This experiment searches 14 crystals of space group Pm-3m for an effective electron mass of 0.265 mₑ, allowing 0.010 mₑ either way. Each candidate is calculated separately with LDA, using SIESTA 5.4.2.

Before the search starts, the band gap of the candidates is already available from earlier calculations. The values are collected here.

| candidate | band gap (eV) |
|---|---|
| BaSr3F8 | 6.5 |
| Ba3MgO4 | 0.5 |
| Mg3AsH3 | 1.8 |
| Ba3SrF8 | 6.4 |
| Ba3SrTe4 | 1.8 |
| Ca3SnTe4 | 0.4 |
| BaSr3Cl8 | 5.3 |
| Mg3PH3 | 2.1 |
| Mg3SbH3 | 1.3 |
| Na4H3I | 2.8 |
| Ba3SrCl8 | 5.3 |
| CaMg3Se4 | 1.5 |
| Na4H3Cl | 3.2 |
| Mg3H3N | 3.3 |

Earlier results for crystals of space group Pm-3m show that those with a larger band gap mostly have a larger effective electron mass. This guides the choice of the next candidate.

The first candidate is BaSr3F8, with an effective electron mass of 0.499 mₑ.

The result lies above the target, which points to a smaller band gap. The next candidate is Na4H3I, with 2.8 eV, and it gives 0.447 mₑ.

The value is too high. We move to a smaller band gap and take Ca3SnTe4 (0.4 eV), which gives 0.079 mₑ.

The straight line through the two latest results reaches the target at a band gap near 1.6 eV, so CaMg3Se4, at 1.5 eV the nearest remaining choice, is calculated next. It gives 0.269 mₑ.

This value satisfies the tolerance, and the search among the crystals stops with this one.